## Biaxial strain in the (001) plane needed for a given density in GeC3O8 (C2)

For GeC3O8 (C2), the aim is to locate the biaxial strain in the (001) plane at which the density equals 3.63 g/cm³ within 0.01 g/cm³. The runs below were done with r2SCAN in VASP. For this question the available runs cover 0, +1.5, +3 and +4.5 % only.

At +4.5 %, the starting point, the calculation yields 3.49 g/cm³. So far the result is too low. It is known that stretching a crystal usually lowers its density, so +3 % is the natural next step, and it gives 3.56 g/cm³. By a linear estimate from the last two runs, the target should lie near +1.5 %. Using the closest available setting, +1.5 %, gives 3.63 g/cm³. At +1.5 % the calculation gives 3.63 g/cm³, which is close enough to 3.63 g/cm³. In all, three runs were needed.